Aim of this series: the shear strain between [1-100] and [11-20] giving AlGaSbAs (R3m) a band gap of 0.15 eV within 0.01 eV, found from runs with PBEsol in VASP. Settings available for the runs: 0, +1.5, +3 and +4.5 %. Nothing in between could be run.

Started at +1.5 %. Result: 0.32 eV. Since the value was too high and one run gave no direction, the next run was placed at 0 %. Result: 0.38 eV. A linear estimate placed the target at about +5.8 %. The run was made at +4.5 % instead, as the nearest possible setting, and gave 0.15 eV. The search ended here, since the result was inside the tolerance. Total: three runs.